### Finding the strain along [0001] under uniaxial stress that gives InAlN2 (P3m1) a chosen band gap

Calculations with LAK in VASP are used to find out at which strain along [0001] under uniaxial stress the band gap of InAlN2 (P3m1) equals 1.582 eV, within 0.007 eV. Only the following settings are available for runs: 0, +0.5, +1 and +1.5 %.

At 0 %, the starting point, the result is 1.629 eV. The result at the extreme setting exceeds the target, which leaves settings on a single side. Of these, +0.5 % is the next to run, and it returns 1.584 eV. Since this is within the tolerance, the search is finished after two runs.